The goal here is to find, among 14 sheets that contain antimony, a crystal with an electron affinity of 4.18 eV, within 0.10 eV. Each candidate is calculated separately with r2SCAN+rVV10 in VASP. Before these calculations, the structures had been relaxed with another method, r2SCAN+D3(BJ).

Earlier calculations give the band gap for every candidate, as shown in the following table.

\begin{tabular}{lrr}
\hline
candidate & form & band gap (eV) \\
\hline
SbAsI6 & single layer & 2.3 \\
AgSbP2Se6 & 2 layers & 1.4 \\
BiSb5Te9 & 2 layers & 0.6 \\
SbAsO4 & single layer & 4.3 \\
Ge3Sb2O9 & single layer & 4.7 \\
Bi2Sb2Te5Se & 3 layers & 0.5 \\
Sb4Te5Se & single layer & 0.7 \\
BiSbTeSe2 & turned 180°, Se over Se & 1.0 \\
Sb6Te7Se2 & 2 layers & 0.6 \\
Bi3SbTe6 & single layer & 1.1 \\
Sb2Se3 & 2 layers & 0.5 \\
BiSb3Te2Se4 & single layer & 1.1 \\
SbPO4 & 2 layers & 4.6 \\
Sb2S3 & 3 layers & 1.5 \\
\hline
\end{tabular}

For sheets that contain antimony, a larger band gap has mostly gone together with a smaller electron affinity in earlier results, and this helps us decide which candidate to try. The search starts with Bi3SbTe6, which gives 4.32 eV. That is too high. Moving to a larger band gap, we take AgSbP2Se6, whose band gap is 1.4 eV. Its result is 4.12 eV. The search ends here, as this crystal matches what we were looking for.